## Finding the pressure that gives TiSnS4 (P3m1) its target volume per atom

We want the pressure at which the volume per atom of TiSnS4 (P3m1) comes to 20.30 Å³, give or take 0.04 Å³. Calculations with MACE-MPA-0+D3(BJ) in MACE 0.3.16 should tell us. For this study, runs are limited to 0, 0.5, 1, 1.5 and 2 GPa, with nothing in between.

First up is 0.5 GPa, giving 20.38 Å³. So far the result is too high. We know that pressure lowers the volume per atom, so that points to 1.5 GPa as the next setting. It gives 19.96 Å³. Between 0.5 GPa and 1.5 GPa is where the target must be, so 1 GPa is next. That run gives 20.16 Å³. Bottom line: no available setting meets the tolerance. The results for neighbours 0.5 GPa and 1 GPa sit on either side of 20.30 Å³. The nearer one is 0.5 GPa, at 20.38 Å³, and a straight-line fit between the two reaches the target at about 0.68 GPa.

Here is the full list of runs described above, in order:

```
pressure (GPa)  volume per atom (Å³)
0.5                            20.38
1.5                            19.96
1                              20.16
```